### Target ionisation energy search across films that contain indium

This search covers 14 films that contain indium. The aim is an ionisation energy of 5.2 eV, within 0.1 eV, calculated with LDA in SIESTA, one crystal after another. The structures come from an earlier relaxation with PBEsol, a different method from the one used here.

Below, the table gives each candidate with its band gap from earlier calculations.

| candidate | crystal structure | film | band gap (eV) |
|---|---|---|---|
| Al3In2AsP4(11-20) | R3m | 4.0 Å | 2.0 |
| InTlSe2(101) | I4/mcm | 5.2 Å | 1.4 |
| In3SbAs2(11-20) | P3m1 | 6.6 Å | 0.3 |
| In2AsP(11-20) | R3m | 8.5 Å | 1.1 |
| GaInSbN(11-20) | P3m1 | 3.9 Å | 1.4 |
| InB2P3(100) | Imm2 | 6.8 Å | 0.7 |
| InF3(11-20) | R-3c | 5.4 Å | 3.2 |
| InCu3O2(0001) | R-3m | 6.5 Å | 0.9 |
| AlGa4InAs6(010) | Cm | 18.2 Å | 0.8 |
| AlGaInN3(010) | Cm | 9.8 Å | 1.3 |
| GaInO3(100) | C2/m | 6.3 Å | 1.9 |
| Y2ScInN4(11-20) | R3m | 5.0 Å | 0.6 |
| InGaZnO4(11-20) | R3m | 8.3 Å | 1.5 |
| AlGa2In2P5(11-20) | R3m | 6.0 Å | 0.5 |

For films that contain indium, earlier results link a larger band gap to a higher ionisation energy in most cases. That guides which candidate comes next.

Starting candidate GaInO3(100). Result: 7.1 eV. We need a lower value and turn to AlGa4InAs6(010), with a smaller band gap of 0.8 eV. It returns 5.1 eV. The result meets the target of 5.2 eV, so this crystal is the answer.